The biaxial strain in its plane needed for a chosen minimum direct gap in WMoO6 (single layer)

For WMoO6 (single layer), which biaxial strain in its plane brings the minimum direct gap to 2.00 eV, within 0.02 eV? We calculate it with PBEsol, using Quantum ESPRESSO. Only -0.8, 0, +0.8 and +1.6 % are possible settings for a run here.

The first calculation is at 0 %, and it gives 2.14 eV.

This is above the target, and one run is not enough to know which way to move. At +0.8 % the result is 2.27 eV.

The linear estimate from the last two runs is about −0.86 %. The nearest setting we can use is −0.8 %: 2.01 eV.

That is within the tolerance, so the search stops here.